### Matching a required minimum direct gap among crystals of space group Amm2 that contain oxygen

Which of 8 crystals of space group Amm2 that contain oxygen has a minimum direct gap of 2.233 eV, within 0.040 eV? The minimum direct gap is calculated with optB86b-vdW in VASP, one candidate at a time. Structural relaxation preceded these calculations and used PBEsol. Known values of the mean atomic mass for all candidates:

\begin{tabular}{lr}
\hline
candidate & mean atomic mass (u) \\
\hline
ZrTiPb2O6 & 64.95 \\
Sr2ZrGeO6 & 43.51 \\
Ca2ZrGeO6 & 34.00 \\
ZrGePb2O6 & 67.42 \\
Ba2ZrGeO6 & 53.45 \\
BaSrZr2O6 & 50.34 \\
HfTiPb2O6 & 73.68 \\
TiSnPb2O6 & 67.70 \\
\hline
\end{tabular}

The search is guided by a trend seen in earlier results for crystals of space group Amm2 that contain oxygen: where the mean atomic mass is higher, the minimum direct gap is mostly smaller.

1. For the first candidate, BaSrZr2O6, the minimum direct gap comes out as 3.580 eV.
2. This is too high, so the next candidate has a higher mean atomic mass: HfTiPb2O6, at 73.68 u. It gives 2.272 eV.

This is the crystal that was looked for, and the search stops here.